Which of these 9 crystals that contain indium has a formation energy of -0.858 eV/atom, within 0.090 eV/atom? To find out, I calculate the formation energy for one candidate at a time with PBEsol in the unnamed code.

We already have the mean nearest-neighbour distance of each candidate from earlier calculations. I have listed them here:

| candidate | mean nearest-neighbour distance (Å) |
|---|---|
| Y2ScGa2InN6 (Cm) | 2.17 |
| MgAlInO4 (R3m) | 1.94 |
| TiIn (Pmma) | 2.87 |
| Ga3InSb2P2 (Cm) | 2.46 |
| ScZn3InO6 (R3m) | 1.99 |
| NbInO4 (P2/c) | 1.95 |
| In2BiN (P4/nmm) | 2.46 |
| In2Ag2SeS3 (C2) | 2.50 |
| InWO3 (cubic perovskite) | 2.14 |

Among crystals that contain indium, a larger mean nearest-neighbour distance has mostly gone with a higher formation energy in earlier results. That helped decide which candidate to try.

1. First came NbInO4. Its formation energy came out at -2.305 eV/atom.
2. The value is too low, so the next choice was In2BiN, whose mean nearest-neighbour distance is larger at 2.46 Å. It came out at 0.278 eV/atom.
3. The linear estimate from the last two results is a mean nearest-neighbour distance of about 2.24 Å. The remaining candidate nearest to that is Y2ScGa2InN6, at 2.17 Å, and it gave -0.892 eV/atom.

Since that is close enough to -0.858 eV/atom, this crystal is the one the search was meant to find, and the search ends after three runs.